Calculations with rev-vdW-DF2 (CP2K) are used to find the pressure that brings the lattice parameter c of TiTaWN3 (Pm) to 7.5070 Å, within 0.0020 Å. Calculations are available only at the following settings: 0, 1.5, 3 and 4.5 GPa.

At 0 GPa, the initial calculation yields 7.5282 Å.

It is known that pressure usually shortens the lattice parameters. As the value so far is too high, the search moves to 3 GPa, which gives 7.5070 Å. The target of 7.5070 Å is thus reached within tolerance after two runs.